Here we search 13 crystals of three elements for one with an effective hole mass of 1.75 mₑ, with a tolerance of 0.07 mₑ. Each step is a PBEsol calculation in the unnamed code for a single candidate. From earlier calculations, we already know the band gap of each candidate. They are listed here.

| candidate | structure | band gap (eV) |
|---|---|---|
| MgSiN2 | I-42d | 3.37 |
| CdSnO3 | R3c | 0.76 |
| Cd5Se2S3 | R3m | 0.64 |
| Al3GaO6 | Cm | 3.83 |
| Cs2BrCl | P4/mmm | 4.69 |
| Sc3InN4 | R-3m | 0.60 |
| SnPb3O6 | R-3 | 0.86 |
| ZrGeO4 | Pmn2_1 | 1.97 |
| Cu3AgO2 | R-3m | 0.70 |
| BaSnS2 | P2_1/c | 1.61 |
| Hf3SnO8 | Amm2 | 2.96 |
| YNbO4 | P2/c | 3.40 |
| Si3Ge5Sn2 | C2 | 0.42 |

Earlier results tell us something helpful about crystals of three elements: those with a larger band gap mostly have a larger effective hole mass. We let this guide the search. We start with Cd5Se2S3. The calculation gives 0.23 mₑ. Too low. The next candidate should have a larger band gap, so we take Hf3SnO8, at 2.96 eV, and get 1.45 mₑ. A linear estimate from the last two results suggests a band gap of about 3.53 eV. Among the crystals still left, YNbO4 is nearest, at 3.40 eV. Its result is 1.73 mₑ. This lies within the tolerance, so the search ends with this crystal.